### Finding the biaxial strain in the (001) plane that gives InP (zinc blende) the strain normal to the plane we want

So, for InP (zinc blende): which biaxial strain in the (001) plane brings its strain normal to the plane to 1.25 %, to within 0.20 %? We'll work it out with Vashishta, using LAMMPS. Keep in mind that the choices are -1.5, -0.75, +0.75 and +1.5 %. We can't do a run at any other setting.

First try: -1.5 %, which gives 1.68 %. So far the result is too high. The physics helps here: a crystal that is stretched in a plane usually gets thinner across it. Following that, we pick +0.75 %, which comes out at -0.84 %. Somewhere between -1.5 % and +0.75 % is where we want to be. At -0.75 %, which lies in that range, we get 0.84 %. At this point there's nothing left to try: -1.5 % and -0.75 % are neighbours, 1.25 % lies between their results, and both are outside the tolerance. The nearer one is -0.75 %, giving 0.84 %. A linear estimate places the target at about -1.12 %.

Here are all the runs from above, in the order we did them.

```json
[
  {"strain (%)": -1.5, "normal strain (%)": 1.68},
  {"strain (%)": 0.75, "normal strain (%)": -0.84},
  {"strain (%)": -0.75, "normal strain (%)": 0.84}
]
```